**Setting the lattice parameter a of ZrTiO4 (P-4m2) by varying the pressure**

We search for the pressure that sets the lattice parameter a of ZrTiO4 (P-4m2) to 3.4128 Å within 0.0020 Å. Each run uses LDA in CP2K 2026.2. Calculations are available only at 0, 2.5, 5 and 10 GPa.

We begin with 0 GPa, which gives 3.4515 Å. The current result is too high. It is known that pressure usually shortens the lattice parameters. This points to 2.5 GPa, which yields 3.4413 Å. A straight line through the last two runs reaches the target near 9.5 GPa. The nearest available setting is 10 GPa. It gives 3.4131 Å. With this result inside the tolerance, the search stops.